Matching a set value of transverse speed of sound in a screen of crystals of space group R-3m

It was to be determined which of 10 crystals of space group R-3m has a transverse speed of sound of 3.4 km/s within 0.1 km/s. Candidates were calculated one after the other using SIESTA 5.4.2 at the LDA level. The mean atomic mass, already known for each candidate, is listed in the following table.

| candidate | mean atomic mass (u) |
|---|---|
| BaZrN2 | 64.14 |
| MgPbSe2 | 97.36 |
| Mg | 24.30 |
| AlAg | 67.43 |
| SrPbSe2 | 113.19 |
| CdPbSe2 | 119.39 |
| InAgSe2 | 95.16 |
| YZn | 77.14 |
| Pb2TeSe | 155.24 |
| CaPbSe2 | 101.31 |

The selection is guided by earlier results for crystals of space group R-3m, in which a higher mean atomic mass mostly went with a lower transverse speed of sound.

For AlAg, calculated first, the result was 2.1 km/s. Since the last result was too low, a candidate with a lower mean atomic mass was taken. For Mg (24.30 u), 3.5 km/s was obtained. This crystal is therefore the one that was sought, and the search is ended.